The task is to find which of 9 crystals that contain zinc has an elastic constant C33 of 206.71 GPa, within 7.00 GPa. The elastic constant C33 is calculated for one candidate at a time with PET-OMat-S+D3(BJ) in UPET 0.3.1.

We start from the mean nearest-neighbour distance of the candidates, taken from earlier calculations and collected in the table below.

| candidate | structure | mean nearest-neighbour distance (Å) |
|---|---|---|
| MgZnSe2 | R3m | 2.48 |
| Zn3TeS2 | P3m1 | 2.37 |
| ZnSiN2 | R3m | 1.78 |
| ZnO | wurtzite | 1.99 |
| ZnSnSe2 | R3m | 2.56 |
| Zn2BeS3 | P3m1 | 2.20 |
| ZrZnI6 | R3 | 2.84 |
| Zn5Te3Se2 | I-4m2 | 2.54 |
| Zn3HgSeS3 | P3m1 | 2.37 |

For crystals that contain zinc, earlier results suggest that the elastic constant C33 is mostly lower when the mean nearest-neighbour distance is larger. The choice of candidates follows this trend.

The first candidate is Zn5Te3Se2, and its elastic constant C33 comes out as 70.55 GPa. The target lies above this result, so the search continues with Zn2BeS3, which has a smaller mean nearest-neighbour distance of 2.20 Å. It yields 165.82 GPa. A linear estimate based on the last two results points to a mean nearest-neighbour distance of about 2.05 Å. The nearest candidate still available is ZnO, with 1.99 Å. It gives 207.65 GPa. Its result is within the tolerance, so the search stops here with this crystal as the answer.